Goal: find, among 15 crystals that contain selenium, a crystal with a band gap of 2.808 eV, within 0.100 eV. We run r2SCAN in VASP on one candidate at a time. Let's start from what we have: the formation energy of every candidate, known from earlier calculations.

| candidate | formation energy (eV/atom) |
|---|---|
| CaGa2Se4 (I-4) | -1.127 |
| Hg5TeSeS3 (Imm2) | -0.187 |
| Li2MgGeSe4 (I-42m) | -1.059 |
| Na3AsSe4 (I-43m) | -0.852 |
| Cd5Te4Se (I-4m2) | -0.594 |
| Cd3HgSe2S2 (Cm) | -0.631 |
| Mn2TeSe (P4/mmm) | -0.678 |
| LiInSe2 (I4/mcm) | -0.874 |
| Ca2MgSe3 (Immm) | -2.000 |
| Sn2Pb4Te4SeS (Cm) | -0.452 |
| Ge3TeSe2 (P2/m) | -0.071 |
| KCu4Se3 (P4/mmm) | -0.460 |
| MgZn2TeSe2 (Cmc2_1) | -0.941 |
| Mg2TeSe (R3m) | -1.236 |
| AlGaSe2 (I4/mcm) | -0.679 |

In crystals that contain selenium, the trend from earlier results is that the band gap is mostly smaller where the formation energy is higher. We'll let that guide the choice.

The first candidate is Mg2TeSe, which gives 2.366 eV. This is too low. A crystal with a lower formation energy is next. This is Ca2MgSe3, with a formation energy of -2.000 eV/atom. It gives 2.759 eV. That matches the target of 2.808 eV within the tolerance, so this crystal is the one we wanted.